For Zr2Br3Cl5 (P1), I look for the biaxial strain in the (001) plane at which the density comes to 3.425 g/cm³, within 0.008 g/cm³, using PET-MAD-S 1.6+D3(BJ) in UPET. I can run the calculations at -2, -1, 0, +1 and +2 % and at no other settings.

Starting at 0 %, I get a value of 3.385 g/cm³. The value so far is too low. Since stretching a crystal usually lowers its density, I move to -1 %, which gives 3.428 g/cm³. This lies within the tolerance, so I stop the search. By interpolation between the runs, the value would be exactly 3.425 g/cm³ at about -0.93 %.